The aim here is to find the thickness of a film with (11-20) faces at which Mg2CdHgTe4 (P3m1) has an electron affinity of 3.40 eV, to within 0.03 eV. The runs were done with HSE06 in VASP. Calculations are available only at the following settings: 4.6, 6.9, 9.2 and 11.4 Å.

At 9.2 Å, the starting point, the result is 3.56 eV.
The result lies above the target. To learn which way to move, a second run was made at 11.4 Å, and it gives 3.67 eV.
The last step went the wrong way, so the next run is at 6.9 Å, on the other side. It gives 3.38 eV.
That meets the target within the tolerance, which ends the search after three runs.